### Status of the search among crystals with the zinc-blende structure for a wanted density

I have 11 crystals with the zinc-blende structure to choose from, and I want one with a density of 7.21 g/cm³ within 0.20 g/cm³. I compute the density for one candidate at a time, with PBE in CP2K. The candidates are listed below with their known values of mean atomic mass.

| candidate | mean atomic mass (u) |
|---|---|
| BSb | 66 |
| MgSe | 52 |
| MoC | 54 |
| AlP | 29 |
| AlAs | 51 |
| CdS | 72 |
| GeC | 42 |
| MoN | 55 |
| HgSe | 140 |
| WN | 99 |
| CuTe | 96 |

Earlier results for crystals with the zinc-blende structure show that those with a higher mean atomic mass mostly have a higher density, and I used this to guide my choice. Starting with MoC, I get 6.91 g/cm³ for the density. The value is below the target. I therefore chose MoN, with its higher mean atomic mass of 55 u, and got 7.20 g/cm³. This crystal meets the target of 7.21 g/cm³, and I stopped the search here.